## Selecting among crystals of space group R3m that contain arsenic by density

Among 9 crystals of space group R3m that contain arsenic, we seek one with a density of 5.4 g/cm³, allowing a deviation of 0.1 g/cm³. Each candidate is calculated separately with PBEsol, using VASP.

The following table lists the candidates together with their mean atomic masses, which were available beforehand.

| candidate | mean atomic mass (u) |
|---|---|
| MgSiAsP | 39.57 |
| Al4AsP2N | 32.35 |
| Al5B2Sb2As5 | 55.33 |
| Ga4AsP2N | 53.72 |
| Ga5Sb2As3 | 81.69 |
| AlGaAsP | 50.65 |
| Al2In2BiAs3 | 89.67 |
| Al4AsP3 | 34.47 |
| GaInSbAs | 95.31 |

Earlier results for crystals of space group R3m that contain arsenic show that those with a higher mean atomic mass mostly have a higher density, and this guided the choice of candidates.

A first calculation, for GaInSbAs, returns 5.6 g/cm³. To bring the value down, the search turns to Al2In2BiAs3, which has a lower mean atomic mass of 89.67 u. Its result is 5.4 g/cm³. This crystal is the one that was looked for, and the search stopped here.